### Target band gap for Mo4Se7S (Pm): search over biaxial strain in the (001) plane

We search for the biaxial strain in the (001) plane that brings the band gap of Mo4Se7S (Pm) to 0.702 eV, allowing 0.008 eV, using rev-vdW-DF2 in Quantum ESPRESSO. Calculations can be done at -1.5, -0.75, 0, +0.75 and +1.5 % only, which sets the resolution of the answer.

We start at 0 % and obtain 0.789 eV.

The first value is too high, and one point gives no direction. The run at −1.5 % returns 0.852 eV.

A straight line through the last two runs reaches the target at about +2.07 %. The nearest available setting is +1.5 %, which gives 0.698 eV.

That meets the target of 0.702 eV within the tolerance. The search ends after three runs.